The minimum direct gap of 14 crystals that contain magnesium is computed candidate by candidate at the PBE+D3 level in CP2K 2026.2 until a value of 3.825 eV within 0.100 eV is obtained. The crystal structures had been relaxed beforehand with PBE.

The mean atomic mass of each candidate, known beforehand, is listed below.

```
candidate,structure,mean atomic mass (u)
Mg3Zn4Se5S2,R3m,56.67
Mg2Zn5Te6S,R3m,83.80
MgZn3Te2S2,P3m1,67.47
Mg2PBr,R3m,39.87
MgZnHgTe3,P3m1,112.18
MgS,P6_3mc,28.18
Li2MgSi2O6,R-3,17.30
MgAl4SnO8,F-43m,27.07
MgZnO2,R-3m,30.42
MgZn3O4,R-3m,35.56
MgZn3O4,P3m1,35.56
BaMgC2O6,R-3m,28.17
Mg3PbF8,Cmmm,36.01
MgTe,zinc blende,75.95
```

Earlier results for crystals that contain magnesium show that a higher mean atomic mass mostly goes with a smaller minimum direct gap, and this trend is used to guide the choice of candidates.

For Mg2PBr, chosen as the starting candidate, the minimum direct gap is found to be 0.282 eV.

Since this result is too low, a crystal with a lower mean atomic mass is selected next: Li2MgSi2O6, with 17.30 u, which gives 3.893 eV.

With this value, the target of 3.825 eV is reached, and this crystal was taken as the answer after two runs.